### A survey of crystals of space group Cmmm for a chosen band gap

To find which of 11 crystals of space group Cmmm reaches a band gap of 5.144 eV within 0.200 eV, the candidates are calculated one after another with GPAW 26.7.0 at the HSE06@PBE level. Before these calculations, all structures were relaxed using r2SCAN.

The mean atomic mass of every candidate is already known and is listed in the following table.

| candidate | mean atomic mass (u) |
|---|---|
| Sr2OF2 | 45.85 |
| Ca2OF2 | 26.83 |
| LuNbO4 | 55.31 |
| CsAsI4 | 119.24 |
| HgPt3O6 | 88.18 |
| CdPt3O6 | 79.36 |
| BaSrZr2O6 | 50.34 |
| Ba2Cl2O | 72.31 |
| ZnPt3O6 | 74.66 |
| La2LuAl3O9 | 45.18 |
| Sr2Br2O | 70.21 |

Earlier results for crystals of space group Cmmm point to a common trend: where the mean atomic mass is higher, the band gap is mostly smaller. This relation guided the choice of candidates. The first candidate is Ba2Cl2O, whose band gap comes out as 4.570 eV. The value lies below the target, which points to a candidate whose mean atomic mass is lower. For Sr2Br2O, with 70.21 u, the result is 4.712 eV. Too low a result leads next to LuNbO4, whose mean atomic mass of 55.31 u is lower, and the calculation gives 4.291 eV. The result for LuNbO4 has moved away from the target, contrary to the rule of thumb, so the mean atomic mass is evidently not all that matters. Because the last value is too low, La2LuAl3O9 is chosen next for its lower mean atomic mass of 45.18 u, yielding 5.035 eV. This crystal is therefore the one that was sought, and the search ended there.